I searched for the strain along [010] under uniaxial stress that gives Al5GaSb3P3 (Cm) a uniaxial stress of 1.676 GPa, accepting a deviation of 0.200 GPa. All runs used PET-OMat-S with UPET 0.3.1. The available settings are limited to -2, -1, +1 and +2 %, so the answer has to be taken from among these.

At -2 %, the calculation gives -1.662 GPa. Because more stretching needs more tensile stress, and the current value is too low, the appropriate next step is +1 %. The run there gives 0.828 GPa.

Linearly, the target would be reached at about +2.0 %. The nearest setting available is +2 %, and it yields 1.625 GPa. This meets the target within the tolerance. The search is complete after three runs.